One at a time, 14 films that contain gallium are calculated with WC in GPAW until one shows an ionisation energy of 5.05 eV, within 0.05 eV. Before these calculations, the structures were relaxed with another method, PBE. For each candidate, earlier calculations give the band gap shown in the table.

| candidate | crystal structure | film | band gap (eV) |
|---|---|---|---|
| GaAs(110) | zinc blende | 4.1 Å | 1.56 |
| GaAlN2(11-20) | R3m | 7.9 Å | 1.82 |
| Ga3In2P5(100) | Imm2 | 4.0 Å | 1.89 |
| AlGaInP3(11-20) | P3m1 | 6.0 Å | 0.62 |
| GaIn2SbP2(11-20) | P3m1 | 4.3 Å | 1.54 |
| GaN(110) | – | 8 Å, Ga at the surface | 1.44 |
| AlGaPN(11-20) | R3m | 5.3 Å | 0.62 |
| Ga2SbAs(11-20) | R3m | 6.4 Å | 0.18 |
| Ga3AlN4(11-20) | P3m1 | 6.4 Å | 1.96 |
| GaInSbAs(11-20) | R3m | 4.4 Å | 1.33 |
| Ga4InAs5(100) | Imm2 | 6.2 Å | 0.39 |
| GaInBiAs(11-20) | R3m | 6.7 Å | 0.22 |
| AlGaO3(0001) | R-3 | 13.4 Å | 3.50 |
| Ga5AsP4(010) | Cm | 3.9 Å | 1.83 |

The choice is guided by earlier results for films that contain gallium: in these, a larger band gap mostly comes with a higher ionisation energy.

1. The first candidate is Ga2SbAs(11-20), and its ionisation energy comes out as 4.75 eV.
2. That is too low, so a crystal with a larger band gap comes next: AlGaInP3(11-20), whose band gap is 0.62 eV. It gives 5.51 eV.
3. Linear estimation from the last two results suggests a band gap of about 0.35 eV. Nearest among those left is Ga4InAs5(100), with 0.39 eV, which gives 5.05 eV.

Since this is within the tolerance of the target value, this crystal is the one that was looked for, found after three runs.